We look for a crystal among 11 germanium-doped crystals whose change in volume per atom is -2.3 %, to within 0.2 %. Each candidate is calculated in turn, using rigid-ion Morse in LAMMPS 22 Jul 2025. The distance to the site's neighbours of each candidate is known from earlier calculations. The values are listed below.

```
candidate  crystal structure                      defect  mean distance to neighbours (Å)
TiO2                I4_1/amd  Ge-doped, cell of 54 atoms                             1.91
SrTiO3      cubic perovskite  Ge-doped, cell of 40 atoms                             1.92
CaLi2SiO4              I-42m  Ge-doped, cell of 32 atoms                             1.70
ZnSi2SnO7                 C2  Ge-doped, cell of 33 atoms                             1.72
MgSiO3                  Imm2  Ge-doped, cell of 30 atoms                             1.88
SnO2                P4_2/mnm  Ge-doped, cell of 24 atoms                             1.94
Zn2SiSnO6             P2_1/c  Ge-doped, cell of 40 atoms                             1.89
Al2SiO5                  P-1  Ge-doped, cell of 32 atoms                             1.70
BaSnO3      cubic perovskite  Ge-doped, cell of 40 atoms                             1.96
Zn2SiO4                I-42d  Ge-doped, cell of 28 atoms                             1.71
Ni2SiO4               spinel  Ge-doped, cell of 28 atoms                             1.72
```

Earlier results indicate a rule for germanium-doped crystals. Those with a larger distance to the site's neighbours mostly show a smaller change in volume per atom. The search relies on this rule.

The first candidate is Ge-doped Ni2SiO4. Its change in volume per atom comes out as 1.8 %.

The value is above the target. The next candidate needs a larger distance to the site's neighbours. Ge-doped SnO2 has 1.94 Å and gives -2.8 %.

From a linear estimate through the last two points, the target lies at a distance to the site's neighbours of about 1.92 Å. Ge-doped SrTiO3, at 1.92 Å, comes closest and returns -0.9 %.

After three runs, the screening stops without a suitable crystal. The wanted distance to the site's neighbours should lie between 1.92 Å and 1.94 Å, given the results and the rule that guided the search. No candidate left to try falls inside this window. The nearest value came from Ge-doped SnO2, with -2.8 %.